The density of states near the Fermi level of Co3Cu3Sn2 (Pmm2) should come to 0.854 states/eV per atom, within 0.006 states/eV per atom. I search over the strain along [100] under uniaxial stress, with PBE in FLEUR. Before computing the values, I relaxed the structures with PBEsol. Runs are possible at -2.4, -1.2, 0, +1.2 and +2.4 % only.

Starting point 0 %. Result: 0.884 states/eV per atom. Too high, direction unknown. I try -1.2 % and get 0.852 states/eV per atom. That meets the target of 0.854 states/eV per atom, and I end the search.